Finding the share of Au replaced by Ag at which RbAuC2N2 (R-3) reaches a target volume per atom

The aim here is to find the share of Au replaced by Ag at which the volume per atom of RbAuC2N2 (R-3) equals 27.67 Å³ to within 0.01 Å³. The calculations use PET-OMat-S as implemented in UPET. Calculations are available only at 0, 33.3, 66.7 and 100 %.

The search starts at 100 %, where the result is 27.81 Å³. A value that is too high at the extreme setting of the range leaves only one direction open. The search continued with 66.7 % and obtained 27.67 Å³. The value falls within the tolerance, which ends the search after two runs.